Calculations with PBEsol in ABINIT are used to find the strain along [0001] under uniaxial stress at which Mg4SiSnO8 (P3m1) attains an effective hole mass of 3.370 mₑ, to within 0.009 mₑ. Runs can be carried out at 0, +0.5, +1 and +1.5 %, and at no other setting.

The search begins at +0.5 %, where the result is 3.244 mₑ. The value is below the target, but one result cannot show how the setting should change. A second run at +1 % gives 3.325 mₑ.

The last two runs, joined by a straight line, point to roughly +1.28 %. At +1.5 %, the closest setting that can be used, the result is 3.375 mₑ. With the result inside the tolerance, the search is complete after three runs.